To find a crystal among 10 crystals that contain lanthanum whose band gap is 1.24 eV, within 0.10 eV, we run r2SCAN calculations in the unnamed code for one candidate at a time. Earlier calculations provide the mean nearest-neighbour distance of each candidate, and we list these values here.

```
candidate           mean nearest-neighbour distance (Å)
LaAl2AsO6 (R32)                                   1.971
BaLaZr2O6 (Fm-3m)                                 2.263
LaGa2BiO6 (I-42m)                                 2.067
LaAgPbTeO6 (F-43m)                                2.150
SrLaPd4Ge4 (Pmmn)                                 2.675
La5Sn3 (P6_3/mcm)                                 3.306
LaSc2N3 (P-3m1)                                   2.351
LaY (R3m)                                         3.614
La2Lu2Y2O9 (P3m1)                                 2.300
La3Lu (Imm2)                                      3.586
```

Earlier results help here. Among crystals that contain lanthanum, those whose mean nearest-neighbour distance is larger mostly have a band gap that is smaller, and this guides the choice.

Starting with SrLaPd4Ge4, we obtain 0.00 eV. The result is too low. Following the rule of thumb, we pick LaAgPbTeO6, which has a smaller mean nearest-neighbour distance of 2.150 Å, and obtain 0.87 eV. This is too low, so we turn to a crystal with a smaller mean nearest-neighbour distance: LaAl2AsO6, with 1.971 Å. It gives 1.26 eV. The result agrees with 1.24 eV within the tolerance, so this is the crystal that was sought.